Which of 10 crystals that contain dysprosium has a volume per atom of 14.9 Å³, within 0.3 Å³? We calculate the volume per atom with PBE in VASP, one candidate at a time. For every candidate, the mean atomic mass is already known. The table lists it.

```
candidate    structure  mean atomic mass (u)
DyGa3Ni2        P6/mmm                 81.51
DyNiB4          I4/mmm                 44.07
Dy9Fe2P4        P4/mbm                113.21
Dy2AlFe2Ge4       Cmce                 83.80
DyCr6In2Sn4       Cmmm                 90.69
Dy3Co11B4       P6/mmm                 65.50
DyNi5Sn       P6_3/mmc                 82.10
DyGa9Fe3          C2/m                 73.66
DyCr4Ga6Fe2       Immm                 69.27
Dy5Mn9As7          P-6                 87.21
```

For crystals that contain dysprosium, earlier results suggest that a higher mean atomic mass usually goes with a larger volume per atom. This helps us decide which candidate to try.

Our first calculation is for DyGa9Fe3, with a result of 15.4 Å³. We are above the target, so we go to DyCr4Ga6Fe2, whose mean atomic mass of 69.27 u is lower. This gives 14.7 Å³. This is within the tolerance of the target, so this crystal is the one we were looking for.